Adjusting the volume per atom of CdTe (zinc blende) by varying the share of Cd replaced by Zn

For CdTe (zinc blende), the share of Cd replaced by Zn is to be found at which the volume per atom comes to 27.514 Å³ ± 0.300 Å³. Each setting is calculated with LDA in CP2K 2026.2. We can perform runs at 0, 25, 50, 75 and 100 %, but at no other settings.

At 50 %, the starting point, the calculation gives 30.321 Å³.

The value lies above the target, and a single point does not tell the direction, so we try 100 % next and obtain 27.340 Å³.

That is within the tolerance, and no further run is needed.